This search looks for the strain along [110] under uniaxial stress at which the mean nearest-neighbour distance of Ba2ZrTiO6 (P4/mmm) equals 2.1740 Å within 0.0007 Å. Each run is a PBEsol calculation in VASP. The available settings are -1.5, 0, +1.5 and +3 %. I cannot run the calculation at any other value.

Starting at 0 %, I get 2.1690 Å. So far the result has been too low. Stretching a crystal usually moves its atoms apart, which is why I chose +3 % for the next run. The result was 2.1786 Å. Drawing a straight line through the last two points, I expect the target at about +1.6 %. The run at +1.5 %, the nearest setting, gives 2.1736 Å. With that, the target is met and no further runs are needed.